# Al2PN (P-4m2): finding the biaxial strain in the (110) plane that gives a chosen volume per atom

We want to find the biaxial strain in the (110) plane at which Al2PN (P-4m2) has a volume per atom of 15.38 Å³, allowing a tolerance of 0.02 Å³. The calculations use PBE in SIESTA. We were able to run the calculations at 0, +0.8, +1.6 and +2.4 %, and at no other settings.

At 0 %, the starting point, the result is 15.26 Å³. With the value too low, the choice of the next setting follows from the fact that stretching a crystal usually gives it more volume. Accordingly, +1.6 % is tried next, and it yields 15.52 Å³. Drawing a straight line through the two most recent points gives roughly +0.74 % for the target. The closest setting we can use is +0.8 %, and it yields 15.39 Å³. This lies within the tolerance, which completes the search.